**Films with (100) faces that contain phosphorus screened by electron affinity**

Goal: an electron affinity of 3.716 eV, with a tolerance of 0.030 eV. Candidates: 10 films with (100) faces that contain phosphorus. Method: PBEsol in Quantum ESPRESSO, one crystal per run.

Candidates and their band gap, from earlier calculations:

```
candidate         crystal structure                    film  band gap (eV)
Al4GaP5(100)                    I-4                  17.3 Å           0.86
Al6SbAsP4(100)                    –  8 Å, Sb at the surface           1.11
Ga2InP3(100)                  I-4m2                   7.9 Å           1.04
AlIn2P3(100)                   Imm2                   8.1 Å           1.34
GaIn4As4P(100)                I-4m2                   4.2 Å           1.17
Ga2AsP(100)                   P-4m2                  17.7 Å           0.81
Al3As2P(100)                  I-4m2                   7.9 Å           1.07
Al3Ga2As3P2(100)               Imm2                   4.0 Å           1.74
GaIn4P5(100)                   Imm2                   4.1 Å           1.70
AlPO4(100)                      I-4                   5.1 Å           5.72
```

Earlier results for films with (100) faces that contain phosphorus show that a larger band gap mostly goes with a smaller electron affinity. This guides the choice.

1. A first run on AlPO4(100) returns an electron affinity of 2.698 eV.
2. Too low. A crystal with a smaller band gap comes next: GaIn4P5(100), at 1.70 eV. It gives 3.730 eV.

That matches 3.716 eV within the tolerance, so this is the crystal.